### Reaching a set in-plane stress in Na2CO3 (C2/m) by changing the biaxial strain in the (001) plane

The question is at which biaxial strain in the (001) plane the in-plane stress of Na2CO3 (C2/m) reaches 1.70 GPa, within 0.20 GPa. We answer it with PET-OMat-S+D3(BJ) calculations in UPET. The settings we can actually compute are -1.5, -0.75, +0.75 and +1.5 %, and no others.

The first run, at -0.75 %, gives -0.94 GPa. We are too low at the moment. We know that more stretching needs more tensile stress. That points to +0.75 %, which gives 0.87 GPa. From the last two runs, a straight line gives about +1.44 %. Closest available is +1.5 %, which gives 1.71 GPa. The result matches 1.70 GPa within the tolerance, which ends the search after three runs.